Runs with PBE+D3(BJ) in VASP determine at which shear strain between [1-100] and [11-20] the mean nearest-neighbour distance of HfTeSe (P-3m1) comes to 2.760 Å, within 0.001 Å. Results can be obtained for 0, +0.75, +1.5 and +2.25 %, but not for intermediate or other settings.

A first run at 0 % gives 2.768 Å.

With the value of the first run too high at the extreme setting, the search can proceed in one direction only. It continues with +1.5 %, giving 2.762 Å.

A linear estimate from the last two runs gives about +2.00 %. The closest setting available is +2.25 %, which yields 2.760 Å.

This lies within the tolerance, and the search is complete.